Screening crystals of space group Pmn2_1 that contain sulfur by maximum zone-centre phonon frequency without LO shift

Among 10 crystals of space group Pmn2_1 that contain sulfur, which one reaches a maximum zone-centre phonon frequency without LO shift of 288.96 cm⁻¹, within 2.00 cm⁻¹? Calculations with PET-OMAD-S in UPET go through them one at a time. Here is the bulk modulus for each candidate, taken from earlier calculations.

```
candidate  bulk modulus (GPa)
CuAgAs2S2                65.1
GaInTeS                  28.8
MgHg2S3                  56.8
Zn2GaAgS4                72.7
FeSeS                   145.0
MgPb2S3                  41.0
GaAgHg2S4                62.3
GaInS2                   31.9
IrSbS                   137.7
ZnCu2PbS4                68.2
```

For crystals of space group Pmn2_1 that contain sulfur, earlier data suggest the bulk modulus and the maximum zone-centre phonon frequency without LO shift mostly rise together: a higher bulk modulus usually means a higher maximum zone-centre phonon frequency without LO shift. This steers the search. We start with ZnCu2PbS4. Its maximum zone-centre phonon frequency without LO shift comes out at 315.63 cm⁻¹. The result is above the target. Moving to a lower bulk modulus, we try GaInS2 (31.9 GPa), which gives 354.66 cm⁻¹. Against the rule of thumb, GaInS2 took the result further from the target. Clearly bulk modulus is not the whole story, and we continue. Since the value is too high, we choose GaInTeS, with a lower bulk modulus of 28.8 GPa. The calculation gives 289.58 cm⁻¹. That is a match, which ends the search after three runs.